# Search over strain along [0001] under uniaxial stress for a target mean nearest-neighbour distance in Rh (hcp)

The aim here is to find the strain along [0001] under uniaxial stress at which the mean nearest-neighbour distance of Rh (hcp) reaches 2.7057 Å within 0.0010 Å, using PBE calculations in VASP. Runs are available at -1, -0.5, 0, +0.5 and +1 % and at no other settings, which means the setting in question can only be one of these.

At 0 %, the first value obtained is 2.6983 Å. It is known that stretching a crystal usually moves its atoms apart. With the current value too low, this pointed the search toward +0.5 %, and the run there gave 2.7058 Å. Since the value is within the tolerance, the search ends at this run, having used two runs in total. Interpolated between the runs, the setting for exactly 2.7057 Å comes to about +0.493 %.